Here's a search for the biaxial strain in the (010) plane at which NbMoO4 (C2/m) has a volume per atom of 11.623 Å³ (tolerance 0.050 Å³). All runs are PBEsol, done in Quantum ESPRESSO 7.5. For reference, the setup only allows runs at -2.4, -1.2, 0, +1.2 and +2.4 %.

First run: 0 %, giving 11.132 Å³. The current value is too low, and stretching a crystal usually gives it more volume. That makes +1.2 % the sensible next step. It gave 11.377 Å³.

A straight-line fit to the last two runs points to about +2.4 %. The nearest setting is +2.4 %, with a result of 11.632 Å³. This one is inside the tolerance, which ends the search.

The table below gathers every run from the steps above, in chronological order.

```
strain (%)  volume per atom (Å³)
0                         11.132
1.2                       11.377
2.4                       11.632
```